At which pressure does the volume per atom of MgCd2SnO4 (P4mm) reach 13.7 Å³, within 0.1 Å³? I answer this with PBE calculations in GPAW 26.7.0. Available settings: 0, 2.5, 5, 7.5 and 10 GPa. Calculations at other settings are not possible.

My first run is at 0 GPa. It gives 15.3 Å³. Result so far: too high. It is known that pressure lowers the volume per atom, which points to 2.5 GPa. That run gives 14.4 Å³.

A linear estimate from the two latest runs gives about 4.4 GPa. The closest setting I can use is 5 GPa. It gives 13.8 Å³. That is within the tolerance, so the search ends here.